Using VASP with PBEsol, we calculate the density of 17 crystals of space group Immm one at a time, until one reaches 8.12 g/cm³ within 0.40 g/cm³.

Below, every candidate appears with its known mean atomic mass.

<table>
<tr><th>candidate</th><th>mean atomic mass (u)</th></tr>
<tr><td>Zr2HfC3</td><td>66.2</td></tr>
<tr><td>Hf2NbN3</td><td>82.0</td></tr>
<tr><td>TaNb2CN2</td><td>67.8</td></tr>
<tr><td>Al3Si2</td><td>27.4</td></tr>
<tr><td>Cd5Se4S</td><td>91.0</td></tr>
<tr><td>La2Sc3N5</td><td>48.3</td></tr>
<tr><td>FeW2B2</td><td>89.0</td></tr>
<tr><td>InBi2N3</td><td>95.8</td></tr>
<tr><td>Ga4Mo</td><td>75.0</td></tr>
<tr><td>Ba2PdO3</td><td>71.5</td></tr>
<tr><td>SrS2</td><td>50.6</td></tr>
<tr><td>Sc2TeS2</td><td>56.3</td></tr>
<tr><td>LuTa2AlO8</td><td>57.7</td></tr>
<tr><td>Sc2InN3</td><td>41.1</td></tr>
<tr><td>VSn3O8</td><td>44.6</td></tr>
<tr><td>ZrV4N5</td><td>36.5</td></tr>
<tr><td>Co4Ni</td><td>58.9</td></tr>
</table>

Earlier results for crystals of space group Immm show that those with a higher mean atomic mass mostly have a higher density. This guides the choice of candidates.

1. First up is FeW2B2: 14.59 g/cm³.
2. The value lies above the target. Next is La2Sc3N5, whose mean atomic mass of 48.3 u is lower, and it gives 5.87 g/cm³.
3. A straight line through the last two results puts the target at a mean atomic mass of about 58.8 u. Of the candidates left, Co4Ni comes nearest with 58.9 u, and it gives 9.44 g/cm³.
4. A linear estimate based on the last two results gives a mean atomic mass of about 55.0 u. Of the remaining crystals, Sc2TeS2 is closest at 56.3 u, and its result is 3.87 g/cm³.
5. Below target, so we choose a higher mean atomic mass. LuTa2AlO8 (57.7 u) gives 8.30 g/cm³.

That matches the target of 8.12 g/cm³, and the search among crystals stops here.